The aim is to find which of 10 crystals that contain niobium has a band gap of 6.297 eV, to within 0.090 eV. The band gap is calculated for one candidate at a time with GLLB-SC in GPAW. Prior to these calculations, all structures had been relaxed using PBE. The mean atomic mass is already known for every candidate and is listed below.

<table>
<tr><th>candidate</th><th>structure</th><th>mean atomic mass (u)</th></tr>
<tr><td>K2TaNbO6</td><td>Fm-3m</td><td>44.8</td></tr>
<tr><td>NbAlO4</td><td>Imm2</td><td>30.6</td></tr>
<tr><td>NaLi3Ta2Nb2O12</td><td>Cm</td><td>39.2</td></tr>
<tr><td>LiNb2AgO6</td><td>R3</td><td>39.7</td></tr>
<tr><td>NaLiNb2O6</td><td>R3</td><td>31.2</td></tr>
<tr><td>LiNbO3</td><td>R3m</td><td>29.6</td></tr>
<tr><td>YScNb2O8</td><td>P1</td><td>37.3</td></tr>
<tr><td>TaNb2AsO10</td><td>Pm</td><td>43.0</td></tr>
<tr><td>K2TaNbO6</td><td>Pmm2</td><td>44.8</td></tr>
<tr><td>NaLiTaNbO6</td><td>R3</td><td>40.0</td></tr>
</table>

In earlier work on crystals that contain niobium, those with a higher mean atomic mass were mostly found to have a smaller band gap. Candidates are picked with this in mind.

A first calculation, for LiNb2AgO6, returns 4.764 eV. The value falls short of the target, so the next candidate should have a lower mean atomic mass. NbAlO4, at 30.6 u, gives 6.333 eV. This is the crystal that was sought, and the search ends here.